## A search of crystals of space group R-3m that contain palladium for a given maximum zone-centre phonon frequency without LO shift

Exercise: which of 9 crystals of space group R-3m that contain palladium has a maximum zone-centre phonon frequency without LO shift of 236 cm⁻¹, within 8 cm⁻¹? The maximum zone-centre phonon frequency without LO shift is calculated one candidate at a time with MACE-MPA-0 in MACE. For each candidate, the bulk modulus from earlier calculations is:

```
candidate   bulk modulus (GPa)
Hf2Al3Pd                135.57
Ni3Pd2                  184.81
CoPdPt2Si8              146.89
Ni4CuPdSn2              153.10
Pd2Pt3                  213.14
Fe4Pd                   161.47
Ni4Pd                   203.00
FePd4                   152.62
CsPd2O3                  51.69
```

The choice is guided by a trend seen in earlier results for crystals of space group R-3m that contain palladium: a higher bulk modulus mostly comes with a lower maximum zone-centre phonon frequency without LO shift.

1. We begin with CsPd2O3 and obtain 458 cm⁻¹.
2. The value exceeds the target, so the choice moves to a higher bulk modulus. Ni4CuPdSn2 (153.10 GPa) gives 202 cm⁻¹.
3. Drawing a straight line through the last two points gives a target bulk modulus of about 139.63 GPa. The candidate closest to this is Hf2Al3Pd, with 135.57 GPa. It yields 406 cm⁻¹.
4. From the last two results, a linear estimate gives a bulk modulus of roughly 150.18 GPa. Among the candidates left, FePd4 is nearest with 152.62 GPa. The result is 254 cm⁻¹.

Result: no crystal found. The target was 236 cm⁻¹, and by the guiding rule the bulk modulus of a suitable crystal should lie between 152.62 GPa and 153.10 GPa. None of the candidates not yet tried has bulk modulus in this interval. The nearest value obtained was 254 cm⁻¹, for FePd4.